Screening crystals that contain copper by Fermi velocity

Which of 9 crystals that contain copper attains a Fermi velocity of 7.2 ×10⁵ m/s, within a tolerance of 0.4 ×10⁵ m/s? Candidates are calculated in turn, at the LDA level in VASP 6.6.1. From earlier work, the volume per atom is available for each of the candidates, and is collected in the following table.

```
candidate,volume per atom (Å³)
CuSn (NiAs type),17.8
NiCu3 (R-3m),10.7
CoCuAgIr (P3m1),13.0
CoCu2 (fluorite),12.7
CuMo (P4/mmm),13.1
MgCuO2 (P-6m2),10.4
Mg2CdCu (Heusler),16.9
ScInCu2 (Heusler),15.2
AlCuAu (half-Heusler),15.9
```

In earlier results for crystals that contain copper, the volumes per atom and Fermi velocities have mostly risen together, a larger volume per atom usually meaning a higher Fermi velocity. The selection follows this pattern.

Starting with CuMo, one obtains a Fermi velocity of 5.8 ×10⁵ m/s.

As the result falls short of the target, the next candidate should have a larger volume per atom. ScInCu2, with 15.2 Å³, yields 6.0 ×10⁵ m/s.

This is too low, so a crystal with a larger volume per atom is taken next: AlCuAu, whose volume per atom is 15.9 Å³. It gives 11.8 ×10⁵ m/s.

With three runs completed, the search has to be left unresolved. Its guiding rule and the results to date would place the volume per atom of the wanted crystal between 15.2 Å³ and 15.9 Å³, a window that none of the candidates not yet tried occupies. The nearest approach was ScInCu2's 6.0 ×10⁵ m/s.